The aim is to determine the biaxial strain in the (100) plane for which Si4Ge3Sn4C5 (Pm) attains a volume per atom of 17.185 Å³, within a tolerance of 0.020 Å³. The calculations are carried out in UPET 0.3.1 with PET-OMat-S. Calculations are available only at the following settings: -2.25, -1.5, -0.75 and 0 %.

Starting at 0 %, the value obtained is 17.334 Å³. So far the result is too high. It is known that stretching a crystal usually gives it more volume. The search therefore moves to -1.5 %, which yields 17.029 Å³. From the last two runs, a linear estimate puts the target at about -0.73 %. Of the settings available, -0.75 % lies closest, and there the result is 17.187 Å³. This value meets the target of 17.185 Å³ within the tolerance, which concludes the search.

For reference, all runs are summarised below in chronological order.

| strain (%) | volume per atom (Å³) |
|---|---|
| 0 | 17.334 |
| -1.5 | 17.029 |
| -0.75 | 17.187 |